Calculations with HSE06 in VASP 6.6.1 determine the share of P replaced by As at which the volume per atom of MgP4 (P2_1/c) comes to 23.38 Å³, within 0.20 Å³. Runs can be performed at 0, 12.5, 50, 75 and 100 % and at no other setting.

A first run at 50 % yields 21.49 Å³.

Too low. One run gives no direction, so a second is made at 100 %: 23.27 Å³. This meets the target within the tolerance, and no further runs are needed.